Calculations with r2SCAN in GPAW are used to find the biaxial strain in the (0001) plane at which the in-plane stress of LaPt3B (P6/mmm) comes to 4.62 GPa, within 0.50 GPa. Calculations can be carried out only at the following settings: -1.6, -0.8, +0.8 and +1.6 %.

A first run was made at +0.8 %, giving 2.49 GPa. It is known that more stretching needs more tensile stress. As the current value is too low, +1.6 % is chosen for the next run, and a value of 4.30 GPa is obtained. The value is accepted, since it falls within the tolerance of the target. The search ends after two runs.